Which of 12 crystals that contain nickel has a Young's modulus of 218.9 GPa, within 3.0 GPa? The Young's modulus is calculated for one candidate at a time with MEAM in LAMMPS.

Values of the volume per atom, known from earlier calculations, are listed for all candidates below.

| candidate | volume per atom (Å³) |
|---|---|
| Ni7Pd (P2/m) | 11.5 |
| NiCu4 (R-3m) | 11.6 |
| Fe4Ni (C2/m) | 11.7 |
| MnFeNi6 (Cmmm) | 11.3 |
| FeCo2Ni (Pmm2) | 11.3 |
| NiCu (P4/mmm) | 11.4 |
| MnFeNi2 (C2/m) | 11.6 |
| MnFe2Ni5 (C222) | 11.4 |
| NiPd5 (P-3m1) | 14.2 |
| MnFe2Co8Ni (Cmm2) | 11.3 |
| MnCo2Ni (Pmma) | 11.2 |
| FeCoNi6 (Pmm2) | 11.1 |

In earlier results for crystals that contain nickel, the volume per atom and the Young's modulus mostly move in opposite directions, so that a larger volume per atom tends to accompany a lower Young's modulus. This informs the choice of candidate. Calculation begins with NiPd5, which gives 148.0 GPa. Since the value falls short of the target, the next candidate has a smaller volume per atom. This is Fe4Ni (11.7 Å³), which yields 193.0 GPa. Being too low, the last result points to a smaller volume per atom. FeCoNi6, with 11.1 Å³, is calculated next and gives 220.0 GPa. This is the crystal that was sought, and the search ends here.